**Finding the biaxial strain in the (010) plane that gives VWO4 (P2_1/c) a target in-plane stress**

At which biaxial strain in the (010) plane does the in-plane stress of VWO4 (P2_1/c) reach -4.1 GPa, within 0.4 GPa? You answer this with PET-OMat-S calculations in UPET 0.3.1. You can run the calculation only at -1.6, -0.8, +0.8 and +1.6 %.

A first calculation at +1.6 % gives 4.2 GPa. The current value is too high. From physics we know that more stretching needs more tensile stress, so +0.8 % is the sensible next choice. It yields 2.1 GPa. From a linear estimate, the target lies at about -1.56 %. You run the nearest setting, -1.6 %, which gives -4.3 GPa. This lies within the tolerance, so the search stops.

All runs from the steps above appear in the next table, in the order in which they were made.

\begin{tabular}{lr}
\hline
strain (\%) & in-plane stress (GPa) \\
\hline
1.6 & 4.2 \\
0.8 & 2.1 \\
-1.6 & -4.3 \\
\hline
\end{tabular}